To find the pressure that brings the volume per atom of MgAg (CsCl type) to 15.975 Å³ (within 0.100 Å³), a series of MACE-MPA-0 calculations was run in MACE. Only the following settings can be checked: 0, 4, 8 and 12 GPa.

Run 1 was made at 8 GPa and gave 16.620 Å³.

At this stage the value is too high. Given that pressure lowers the volume per atom, 12 GPa is the setting to try. It returns 16.013 Å³. That is within tolerance of the target, so the search stops here.